Among 14 crystals of three elements, we look for one with a minimum direct gap of 3.60 eV ± 0.10 eV. Candidates are calculated one by one with r2SCAN+D3(BJ) in GPAW 26.7.0. Known volumes per atom from earlier calculations, one per candidate:

\begin{tabular}{lrr}
\hline
candidate & structure & volume per atom (Å³) \\
\hline
AlBN2 & P-4m2 & 8.02 \\
AlB3N4 & Pmm2 & 10.31 \\
ZrTiI8 & C2 & 39.32 \\
Sr2AuAs & Heusler & 27.02 \\
InCuCl4 & C2/m & 22.59 \\
Mg2AsI & R3m & 31.07 \\
BiTeI & P6\_3mc & 38.52 \\
AlInO3 & R3m & 11.74 \\
LaInTe3 & P3m1 & 38.09 \\
Mg2AsBr & R3m & 28.04 \\
ScB5N6 & P-62m & 9.39 \\
Al2AsP & R3m & 21.45 \\
ZrHf3S8 & P-3m1 & 22.40 \\
Mg2BrCl3 & P3m1 & 22.97 \\
\hline
\end{tabular}

Earlier calculations on crystals of three elements show volumes per atom and minimum direct gaps mostly moving in opposite directions: a larger volume per atom tends to come with a smaller minimum direct gap. The search relies on this.

The search starts with InCuCl4, which yields 0.94 eV. The result lies below the target. A crystal with a smaller volume per atom comes next, AlBN2 (8.02 Å³), and gives 3.66 eV. With this result, the crystal fits the target of 3.60 eV, and no further candidates are needed. The search took two runs.